Calculations with r2SCAN, performed in the unnamed code, are used to locate the isotropic strain at which MoSi2 (I4/mmm) has a pressure of 15 GPa, within 4 GPa. Within this study, a crystal can be computed at -4.7, -3.12, -0.81 and +0.82 % only.

Starting at +0.82 % gives a value of -5 GPa.
It is well established that compressing the lattice raises the pressure. As the current result was too low, the setting -3.12 % was the sensible next choice, and it returned 26 GPa.
The two latest results, joined by a straight line, suggest about -1.7 %. At -0.81 %, the closest available value, the calculation gives 6 GPa.
The target of 15 GPa lies between the results for -3.12 % and -0.81 %, two settings that sit next to each other, and both fall outside the tolerance. The better of them is -0.81 %, with 6 GPa. Were a setting between them available, linear interpolation indicates it would lie near -1.8 %.